We look for the strain along [1-100] under uniaxial stress that brings the uniaxial stress of ZrTi2CN2 (P3m1) to -3.91 GPa within 0.90 GPa, calculating with PBEsol in VASP. Within this protocol, a run can be made at each of -2, -1, +1 and +2 %, and at no setting outside this list.

At +2 %, the starting point, the calculation gives 8.31 GPa. The value so far is too high. Since more stretching needs more tensile stress, the next run moves to +1 %, which gives 4.25 GPa. The last two runs, joined by a straight line, point to roughly -1.0 %. The closest setting that can be used is -1 %, and it yields -4.38 GPa. The result lies close enough to the target of -3.91 GPa, and the search stops after three runs.